Calculations with LDA in CP2K are used to locate the biaxial strain in the (010) plane at which the band gap of Zr2TiGeO8 (Cm) reaches 3.026 eV to within 0.010 eV. The crystal structures had been relaxed with r2SCAN before these calculations. Runs are limited to -3.6, -2.4, -1.2 and 0 %, and no intermediate settings are available.

The first run, at −1.2 %, gives 2.890 eV. Because this is below the target and one run cannot show the trend, a second run at −2.4 % is needed. It yields 2.953 eV. A straight line through the last two runs reaches the target at about −3.8 %. The nearest available setting is −3.6 %, which gives 3.025 eV. The deviation from the target is now within the tolerance. In all, three runs were made.